## A search of crystals of space group R-3m that contain oxygen for a given bulk modulus

The bulk modulus is to be calculated with MACE-MPA-0 in MACE, one crystal at a time, until one of 8 crystals of space group R-3m that contain oxygen is found with a value of 111 GPa, within 4 GPa.

The following values of formation energy come from earlier calculations on the candidates.

| candidate | formation energy (eV/atom) |
|---|---|
| Hf8BN3O4 | -2.04 |
| InCuO2 | -1.28 |
| ScAl3Cu2O8 | -2.46 |
| Zr2Hf2NbO10 | -3.34 |
| Ti3Cd2O8 | -2.52 |
| Mg2GaIn3O8 | -2.07 |
| MgZn3Sn2O8 | -1.77 |
| LaCdPO | -1.88 |

A guide for the search comes from earlier results for crystals of space group R-3m that contain oxygen. Within this group, a higher formation energy mostly goes with a lower bulk modulus.

Zr2Hf2NbO10 is calculated first, and its bulk modulus is 251 GPa. The result lies above the target, which points to a higher formation energy. The next candidate is MgZn3Sn2O8, with -1.77 eV/atom, and it gives 152 GPa. Because the last result exceeds the target, InCuO2 is taken next for its higher formation energy of -1.28 eV/atom. Its result is 109 GPa. This crystal is the one that was looked for, so the search ends here.